At which biaxial strain in the (10-10) plane does the mean nearest-neighbour distance of TeO3 (R-3c) reach 1.952 Å, within 0.001 Å? Calculations with rMS-RPBEl in VASP answer this. Runs can only be done at -1.6, -0.8, 0, +0.8 and +1.6 %. Nothing in between is available.

At 0 %, the first calculation yields 1.946 Å. We know that stretching a crystal usually moves its atoms apart. With the value so far too low, the next setting to try is +1.6 %. It gives 1.952 Å. The target of 1.952 Å is met within the tolerance, and the search finishes after two runs.